This part records a search among 11 crystals that contain carbon for a Young's modulus of 200 GPa, within 20 GPa. Each candidate was calculated on its own with PBEsol in VASP. Here are the candidates with their volume per atom, as found in earlier calculations:

| candidate | volume per atom (Å³) |
|---|---|
| ZrHf3C4 (Pm-3m) | 12.3 |
| Ta2NbVC2 (P3m1) | 13.0 |
| TiMoCN (P4/mmm) | 9.8 |
| Al2CO (P-4m2) | 11.1 |
| HfMo2C3 (P-3m1) | 10.7 |
| Zr2GaC (P6_3/mmc) | 16.6 |
| CaCS3 (R-3c) | 22.2 |
| CuAg2Se2C3SN3 (Cm) | 21.5 |
| ZrTiC (R3m) | 14.8 |
| Si3GeC2 (Cc) | 13.2 |
| HfTiPC (P4/mmm) | 14.0 |

Earlier results show that, among crystals that contain carbon, a larger volume per atom mostly goes with a lower Young's modulus. This guided which candidate I tried next. I calculated Si3GeC2 first. The result was 279 GPa. Too high. I picked ZrTiC next, with a larger volume per atom of 14.8 Å³, and obtained 200 GPa. Since this result is within the tolerance, I stopped here. This is the crystal the search was for.